# The minimum direct gap of PbS (rock salt) as a function of strain along [001] under uniaxial stress

Problem: determine the strain along [001] under uniaxial stress that gives PbS (rock salt) a minimum direct gap of 0.98 eV ± 0.01 eV. Method: GLLB-SC, as run in GPAW 26.7.0. All calculations used structures previously relaxed with PBEsol. The setting can take only the values -1.5, -0.75, 0, +0.75 and +1.5 %, and each run uses one of these.

Starting at 0 %, the calculation gives 0.94 eV. The target is higher than this. A second run, at -1.5 %, is needed to see in which direction to proceed, and it gives 0.85 eV. From a linear estimate based on the last two runs, the target should be reached at roughly +0.67 %. The nearest available setting is +0.75 %, so the next run is made there. It gives 0.98 eV. The target is reached within the tolerance after three runs, and the search ends here.